In this part I wanted to find out which of 11 crystals of three elements has an effective hole mass of 2.3 mₑ, within 0.1 mₑ. I calculated the effective hole mass for one candidate at a time with PBEsol+D3 in SIESTA 5.4.2. From earlier calculations, I already knew the minimum direct gap of each candidate. These values are listed here:

```
candidate         minimum direct gap (eV)
Ga3AlAs4 (I-42m)                     0.90
MgZnI4 (P2/m)                        2.56
Ca2AsBr (R-3m)                       1.73
MgCd2Se3 (P3m1)                      1.16
MgZnSe2 (R3m)                        1.81
ZnSiN2 (R3m)                         0.88
AlGa2Sb3 (P3m1)                      0.36
BaSnF4 (P4/nmm)                      3.41
SrCaO4 (I422)                        2.93
Zn2TeSe (P3m1)                       0.61
ZnPbI4 (P3m1)                        2.16
```

Earlier results for crystals of three elements show that those with a larger minimum direct gap mostly have a larger effective hole mass. I used this to guide my choice. The first candidate I calculated was MgZnI4, and its effective hole mass came out as 0.7 mₑ. This was too low, so I chose a crystal with a larger minimum direct gap next: BaSnF4, whose minimum direct gap is 3.41 eV. It gave 2.3 mₑ. So this is the crystal I was searching for, and I stopped at this point.